## Setting the thickness of a film with (100) faces so that Al3Sb2P (Imm2) has the required ionisation energy

We seek the thickness of a film with (100) faces at which Al3Sb2P (Imm2) has an ionisation energy of 5.509 eV (tolerance 0.004 eV). The ionisation energy is calculated with HSE06@PBE, using GPAW. Before these calculations, the structures were relaxed with PBEsol. Only 4.2, 6.3, 8.4 and 10.5 Å may be used as settings for the runs.

Run 1 at 10.5 Å: 5.463 eV.

Since the first run was already at an end of the range and came out too low, all remaining settings lie on one side. 6.3 Å is next and gives 5.509 eV.

This falls within the tolerance, which ends the search.